The aim was to find the pressure that brings the volume per atom of CrW3O12 (Cm) to 12.605 Å³, within 0.070 Å³. The calculations used rev-vdW-DF2 in CP2K 2026.2. Only the settings 0, 5, 10, 15 and 20 GPa can be computed.

We started at 0 GPa and obtained 13.663 Å³. So far the result is too high. It is known that pressure lowers the volume per atom. The search therefore moves to 10 GPa. There the value is 12.879 Å³.

A straight line through the last two runs reaches the target at about 13.5 GPa. The nearest available setting is 15 GPa, which gave 12.585 Å³. This lies within the tolerance of the target value. No further runs are needed.